The task is to find a crystal among 10 crystals that contain strontium whose Debye temperature is 568.86 K. A deviation of 10.00 K is allowed. We calculate one candidate after another with MACE-MPA-0 in MACE.

The table below lists the mean nearest-neighbour distance of each candidate from earlier calculations.

| candidate | mean nearest-neighbour distance (Å) |
|---|---|
| Sr2TiNbO6 (Fm-3m) | 2.16 |
| NaSr2BrO6 (Fm-3m) | 2.05 |
| BaNa3Sr2P3 (Amm2) | 3.03 |
| SrCa2Te3 (C2/m) | 3.22 |
| BaSr2Ca15 (C2/m) | 3.95 |
| BaSrTaSnO6 (P4/mmm) | 2.20 |
| SrRuO3 (C2/m) | 2.16 |
| SrLi8MgB4O12 (P2/m) | 1.64 |
| SrCaAu4O8 (I-4) | 2.11 |
| BaSrHfTaO6 (F-43m) | 2.22 |

We know something about crystals that contain strontium from earlier results. When their mean nearest-neighbour distance rises, their Debye temperature mostly falls. So a candidate with a larger mean nearest-neighbour distance likely has a lower Debye temperature. The first candidate is SrCa2Te3. Its Debye temperature comes out as 228.70 K. This is too low. So we pick a crystal with a smaller mean nearest-neighbour distance: SrLi8MgB4O12, with 1.64 Å. It gives 568.22 K. The result is close enough to the target. This crystal is the answer.